The task is to find which of 11 crystals with the antifluorite structure has an elastic constant C11 of 207.0 GPa, within 6.0 GPa. We calculate the elastic constant C11 for one candidate at a time with SevenNet-l3i5 in SevenNet. The table below lists the volume per atom of each candidate, taken from earlier calculations.

```
candidate  volume per atom (Å³)
Cu2Se                     16.35
Co2Si                     12.05
Ti2Ni                     16.50
V2Ni                      14.22
Pt2Si                     15.78
Ba2Si                     43.88
Al2Mo                     19.18
Sr2Si                     37.90
Mg2Si                     21.44
Ca2Si                     30.73
Cu2Te                     19.35
```

Among crystals with the antifluorite structure, a larger volume per atom mostly goes with a lower elastic constant C11, according to earlier results. That helps us decide which candidate to try.

For Ba2Si, the first crystal we try, the result is 46.7 GPa.

That is too low, so we move to a crystal with a smaller volume per atom: Cu2Te, at 19.35 Å³. It gives 69.0 GPa.

To bring the result up, we choose Co2Si, whose volume per atom of 12.05 Å³ is smaller. Its result is 285.5 GPa.

From a straight line through the last two results, the target should sit at a volume per atom of about 14.70 Å³. V2Ni, with 14.22 Å³, is the nearest remaining candidate and gives 133.9 GPa.

The search stops here with no hit. Judging from the results and the selection rule, the volume per atom of the wanted crystal should lie between 12.05 Å³ and 14.22 Å³, and no candidate left on the list has a volume per atom in that window. For reference, the nearest value came from V2Ni: 133.9 GPa.